So here's the problem: for SnO2 (rutile), what pressure gives a density of 6.85 g/cm³, to within 0.02 g/cm³? We'll work it out with rev-vdW-DF2 calculations in CP2K. The set of possible runs is limited to 0, 4, 8 and 12 GPa.

So first we try 0 GPa. That gives 6.55 g/cm³. The value so far is too low. We know that pressure raises the density, so the next setting should lie on the side that corrects this. That points to 4 GPa, which gives 6.71 g/cm³. If we draw a straight line through the last two runs, it reaches the target at about 7.5 GPa. The nearest setting we can use is 8 GPa, and that gives 6.86 g/cm³. That meets the target of 6.85 g/cm³ within the tolerance. The search took three runs in total.